Search over 10 crystals that contain germanium. Target formation energy: -0.4853 eV/atom within 0.0400 eV/atom. Each candidate is a separate PBEsol calculation in VASP 6.6.1. Known volumes per atom from earlier calculations, listed by candidate:

```
candidate   structure  volume per atom (Å³)
GeSnS2         Cmc2_1                  22.2
MgCu2GeSe4        I-4                  22.3
Ge3Sb4           P31c                  30.3
Sc2GeTe3Se       Imm2                  26.6
CrGeTe2          Pnnm                  24.2
Ru8Si7Ge           Cm                  13.4
NiPtGe             Pm                  13.6
LiGeBO4           I-4                  10.0
Pd4SiGe         P-6m2                  14.2
Ge2PbTe2Se       P3m1                  26.9
```

Earlier results for crystals that contain germanium show a trend. Those with a larger volume per atom mostly have a higher formation energy. This guides the choice of the next candidate.

1. The search starts with LiGeBO4, which gives -2.2002 eV/atom.
2. The result is below the target. Ge2PbTe2Se has a larger volume per atom (26.9 Å³) and is tried next. It gives -0.2224 eV/atom.
3. Linear estimate from the last two results: volume per atom of about 24.7 Å³. Nearest remaining candidate: CrGeTe2, 24.2 Å³. Result: 0.0538 eV/atom.
4. CrGeTe2 went the wrong way. So the volume per atom alone does not decide the result. The search continues. Since the result lies above the target, a crystal with a smaller volume per atom is taken next: GeSnS2, at 22.2 Å³, which gives -0.3545 eV/atom.
5. The value is too high, so the search moves to a smaller volume per atom. Pd4SiGe has 14.2 Å³, and its result is -0.5012 eV/atom.

This is the crystal that was looked for. The search ends here.